This search looks for a crystal with a bulk modulus of 274.80 GPa, within 5.00 GPa, among 10 crystals that contain tantalum. The bulk modulus is calculated with PET-OMAD-S in UPET, one candidate at a time.

Each candidate has a mean nearest-neighbour distance from earlier calculations. These values are collected in the following table.

```
candidate	structure	mean nearest-neighbour distance (Å)
TaNbAl10	R-3	2.748
Ti2TaSi6	C222	2.540
TiTaNbC3	I4mm	2.157
Ta2Si	I4/mcm	2.590
Ta2NbWGe8	Pmmm	2.725
Ti3Ta3Cu2Ru4	P-3m1	2.633
HfTaWC3	P3m1	2.211
Ta3Al	Pm-3n	2.650
Ta2Nb	CdI2 type	2.802
TaSi2	P6_422	2.565
```

For crystals that contain tantalum, earlier results show a trend. Where the mean nearest-neighbour distance is larger, the bulk modulus is mostly lower. The choice of candidates follows this trend.

Candidate one is Ti2TaSi6. It yields 151.19 GPa.

The value is too low. TiTaNbC3 is calculated next, because its mean nearest-neighbour distance of 2.157 Å is smaller. The result is 276.00 GPa.

This crystal is the one that was looked for. The search ends here.